### Which biaxial strain in the (001) plane gives ZrTi3O8 (Immm) the band gap I wanted

The question is at which biaxial strain in the (001) plane the band gap of ZrTi3O8 (Immm) reaches 2.238 eV, within 0.009 eV. I answered it with r2SCAN calculations in VASP 6.6.1. Keep in mind that I can only compute at -1, 0, +1 and +2 %.

At +1 % the first calculation gives 2.304 eV. That is too high, and one run doesn't tell me which way to go, so I made a second run at 0 %. It gives 2.366 eV. Fitting a straight line to the last two points puts the target near +2.1 %, so I ran the closest available setting, +2 %, and got 2.240 eV. That falls inside the tolerance, and the search took three runs in total.